This search looks for the biaxial strain in the (0001) plane that brings the mean nearest-neighbour distance of Se (P3_121) to 2.452 Å (tolerance 0.001 Å). Calculations use PBE+D3(BJ) in Quantum ESPRESSO. The available settings are limited to -2.4, -1.6, -0.8 and 0 %, and the answer must be sought among these.

We started at 0 % and got 2.442 Å.

Since the first run already used an extreme setting and its value was too low, the search can only move one way. -1.6 % is next and gives 2.450 Å.

Good direction, too small a step. Going further to -2.4 % gives 2.455 Å.

So the available settings skip over the target: -2.4 % and -1.6 % are adjacent, their results straddle 2.452 Å, and both are outside the tolerance. Closest is -1.6 % at 2.450 Å. Linear interpolation between them suggests about -1.92 %.

All runs so far, in the order we ran them:

| strain (%) | mean nearest-neighbour distance (Å) |
|---|---|
| 0 | 2.442 |
| -1.6 | 2.450 |
| -2.4 | 2.455 |